At which strain along [11-20] under uniaxial stress does the volume per atom of CaMg2Bi2 (P-3m1) reach 29.009 Å³, to within 0.040 Å³? We answer this with PBEsol calculations in VASP 6.6.1. We can run the calculations at -4.5, -3, -1.5 and 0 %, and at no other settings.

Starting at 0 %, we get 29.485 Å³. The current result is too high. We know that stretching a crystal usually gives it more volume, so we move to −3 %, and the value there is 29.081 Å³.

That moved toward the target but not far enough. The next run, at −4.5 %, gives 28.880 Å³. No setting meets the target of 29.009 Å³. The neighbouring settings −4.5 % and −3 % give results on either side of it, but neither falls within the tolerance. The closer one is −3 %, with 29.081 Å³. A straight line between the two results reaches the target at about −3.5 %.